Among 10 crystals that contain indium, which one has a maximum zone-centre phonon frequency without LO shift of 118.2 cm⁻¹, within 20.0 cm⁻¹? To answer this, we calculate the maximum zone-centre phonon frequency without LO shift with WC in SIESTA 5.4.2, one candidate after another. For each candidate, the mean nearest-neighbour distance has already been calculated. We collect these values here.

| candidate | structure | mean nearest-neighbour distance (Å) |
|---|---|---|
| InAgO | P4/mmm | 2.294 |
| GaIn3Sb4 | Pmm2 | 2.756 |
| SrIn3 | Cu3Au type | 3.386 |
| BaIn3 | Cu3Au type | 3.494 |
| GaInN2 | R3m | 2.008 |
| GaInSbP | Pmm2 | 2.538 |
| CaIn3 | Cu3Au type | 3.293 |
| CaIn2C2 | P2/m | 2.275 |
| In4Sb3P | P-4m2 | 2.744 |
| LiIn | Fd-3m | 2.958 |

Earlier results suggest a rule that holds for crystals that contain indium. Where the mean nearest-neighbour distance is larger, the maximum zone-centre phonon frequency without LO shift is mostly lower. We follow this rule in choosing candidates.

1. We begin with CaIn3. The result is 181.7 cm⁻¹.
2. The value is too high. A larger mean nearest-neighbour distance is called for, so BaIn3 comes next (3.494 Å). The result is 120.7 cm⁻¹.

The search is complete after two runs. This is the crystal sought.